This entry seeks the strain along [100] under uniaxial stress at which Ba2ZrTaO6 (P4/mmm) has a uniaxial stress of −3.01 GPa. A deviation of 0.50 GPa is accepted. The runs use PBE in Quantum ESPRESSO. Each run must use one of the settings -2, -1, +1 and +2 %.

At +1 % the result is 2.53 GPa.
The value so far is too high. It is known that more stretching needs more tensile stress. The next setting is chosen on the side this points to. That setting is −2 %. It gives −6.12 GPa.
A straight line through the two latest points reaches the target at roughly −0.9 %. The setting −1 % comes closest. The run there gives −2.89 GPa.
This value counts as a match for the target of −3.01 GPa. The search ends here.